**Screening crystals of space group Cm that contain germanium for volume per atom**

Which of 12 crystals of space group Cm that contain germanium has a volume per atom of 22.64 Å³, within 0.80 Å³? Candidates are calculated one after another with r2SCAN in GPAW. For every candidate the mean atomic mass is already available:

```
candidate     mean atomic mass (u)
Pt3W2Ge                      170.9
TaWSi3Ge                      86.9
Ge2Sb2S5                      61.0
Al2Co4Si3Ge                   44.7
Si4GeSnC6                     31.3
Ge2BiSbTe5                   123.8
SiGe3                         61.5
Ge2Sb2Te4S                   103.5
Si5Ge2C3                      32.2
Ge2Sb2Te5                    114.1
ZrSi3Ge4                      58.2
TiCu4GeSe3S3                  59.0
```

For crystals of space group Cm that contain germanium, earlier results show that the volume per atom is mostly larger where the mean atomic mass is higher. This rule guides which candidate comes next. A first calculation, for Ge2BiSbTe5, yields 32.60 Å³. Too high a value calls for a lower mean atomic mass. The candidate SiGe3, with 61.5 u, is calculated next and gives 23.12 Å³. The search ends here, since this crystal meets the target of 22.64 Å³.